Matching a desired Fermi velocity among crystals that contain zirconium

Calculations with rSCAN in VASP, one candidate at a time, are used to find which of 11 crystals that contain zirconium has a Fermi velocity of 5.0 ×10⁵ m/s, allowing 0.2 ×10⁵ m/s. All values refer to crystal structures that were relaxed beforehand with r2SCAN. For every candidate, the mean atomic mass is known in advance and given in the following table.

\begin{tabular}{lr}
\hline
candidate & mean atomic mass (u) \\
\hline
ZrSi (Cmcm) & 60 \\
ZrMoSiGe (Pmmm) & 72 \\
ZrMoCN (R3m) & 53 \\
ZrNbIr2 (Amm2) & 142 \\
ZrNbFe2 (Amm2) & 74 \\
ZrTiN2 (P4/mmm) & 42 \\
ZrNbPt2 (Amm2) & 144 \\
ZrTiN2 (R-3m) & 42 \\
ZrPt (Cmcm) & 143 \\
ZrNi (Cmcm) & 75 \\
ZrNbNi2 (Pm) & 75 \\
\hline
\end{tabular}

Earlier results for crystals that contain zirconium offer a useful guide: among them, a higher mean atomic mass mostly goes with a lower Fermi velocity. That pattern shapes the choice of which candidate to try.

The calculation begins with ZrNbFe2 and returns 2.5 ×10⁵ m/s. Since the value is below the target, the search moves to a crystal with a lower mean atomic mass, namely ZrTiN2 (P4/mmm) (42 u), which gives 7.2 ×10⁵ m/s. Joining the last two results with a straight line points to a mean atomic mass of about 57 u. Among those still untried, ZrSi (60 u) is nearest, and its result is 5.1 ×10⁵ m/s. That is within the tolerance, so this crystal is the one the search was looking for, found after three runs.